Calculations with WC, run in GPAW, were used to find the biaxial strain in the (110) plane that brings the volume per atom of Si (diamond) to 20.68 Å³, allowing a deviation of 0.05 Å³. For this question the available runs cover -1, 0, +1 and +2 % only.

The search begins at +1 %, where the result is 20.40 Å³. So far the result is too low. It is known that stretching a crystal usually gives it more volume, so +2 % is the natural next step, and it gives 20.71 Å³.

This meets the target of 20.68 Å³ within the tolerance, and the search is complete. Between the runs, the value should pass through exactly 20.68 Å³ at about +1.90 %.